The pressure at which the lattice parameter a of NiPt3Si3Ge (Pm) reaches 5.42 Å, within 0.01 Å, was determined from PBEsol calculations performed with VASP. No runs are possible at settings other than 0, 2.5, 5 and 7.5 GPa.

A first run at 0 GPa gave 5.49 Å. The value obtained so far was too high. Since pressure usually shortens the lattice parameters, the search moved to 2.5 GPa, which gave 5.47 Å. A straight line through the last two runs reaches the target at about 8.7 GPa. The nearest available setting, 7.5 GPa, gave 5.42 Å. Agreement within the tolerance was thereby reached after three runs, and the search was ended.